Matching a wanted band gap within a set of crystals of space group P-3m1

Among 13 crystals of space group P-3m1, we look for one with a band gap of 0.80 eV, to within 0.20 eV. Each candidate is calculated in turn with r2SCAN, using the unnamed plane-wave code. For each candidate the shortest interatomic distance is known from earlier calculations, and the values are as follows.

```
candidate  shortest distance (Å)
BaMg2FeH8                   1.56
KScMo2O8                    1.72
Fe2Si                       2.35
Ba3As2                      3.28
RbScS2O8                    1.45
MgAl2C2                     2.00
Ca3P2                       2.80
ScAgSe2                     2.72
Rb2GeF6                     1.81
Ba2MgH6                     1.97
Ga2S3                       2.33
CaSi2                       2.39
La2O3                       2.37
```

In earlier results for crystals of space group P-3m1, the shortest interatomic distance and the band gap mostly move in opposite directions: a larger shortest interatomic distance tends to come with a smaller band gap. This informs which candidate we take. We start with CaSi2, which gives 0.00 eV. Since the value is too low, we pick a candidate with a smaller shortest interatomic distance. That is Ga2S3, at 2.33 Å, which yields 0.71 eV. This crystal satisfies the requirement, and we can stop after two runs.